Here, 11 crystals that contain niobium are candidates for a minimum direct gap of 2.0 eV, with a tolerance of 0.1 eV. Their minimum direct gaps are calculated singly with GLLB-SC, run in GPAW, until one fits. Before these calculations, the structures were relaxed with a different method, PBE. Each candidate's mean atomic mass is known from the outset and appears in the table below.

```json
[
  {"candidate": "ScNbN2O", "structure": "Cmmm", "mean atomic mass (u)": 36.38},
  {"candidate": "NbCuO3", "structure": "R-3c", "mean atomic mass (u)": 40.89},
  {"candidate": "NaNbO3", "structure": "R3m", "mean atomic mass (u)": 32.78},
  {"candidate": "TaNbO5", "structure": "P2/m", "mean atomic mass (u)": 50.55},
  {"candidate": "TaNbO5", "structure": "Pmm2", "mean atomic mass (u)": 50.55},
  {"candidate": "TaNbO5", "structure": "Immm", "mean atomic mass (u)": 50.55},
  {"candidate": "LiNb2AgO6", "structure": "R3", "mean atomic mass (u)": 39.66},
  {"candidate": "NbTl6AsSe8", "structure": "P-43m", "mean atomic mass (u)": 126.62},
  {"candidate": "NaLiNb2O6", "structure": "R3", "mean atomic mass (u)": 31.17},
  {"candidate": "Ta3NbO10", "structure": "Pmm2", "mean atomic mass (u)": 56.84},
  {"candidate": "ScNbGe2O6", "structure": "Amm2", "mean atomic mass (u)": 37.91}
]
```

Earlier results for crystals that contain niobium show that those with a higher mean atomic mass mostly have a smaller minimum direct gap, and this guides the choice among the candidates.

The first calculation, for NaNbO3, yields 5.5 eV. The last result lies above the target, which points to a crystal with a higher mean atomic mass. NbTl6AsSe8, at 126.62 u, produces 2.0 eV. With this value close to 2.0 eV, the search has found its crystal after two runs.